The minimum direct gap of Ta3NbO10 (Amm2) as a function of pressure

At what pressure does the minimum direct gap of Ta3NbO10 (Amm2) reach 3.36 eV within 0.02 eV? Runs with r2SCAN in VASP 6.6.1 settle this. The calculations rest on structures relaxed earlier with PBEsol. Calculations are available only at 0, 1.5, 3 and 4.5 GPa, so the answer must be chosen from these settings.

A first calculation at 0 GPa yields 3.22 eV.

The value from the first run, made at a limiting setting, falls below the target. The search therefore continues on the only side left, where 1.5 GPa gives 3.37 eV.

The result is within the tolerance, which ends the search after two runs.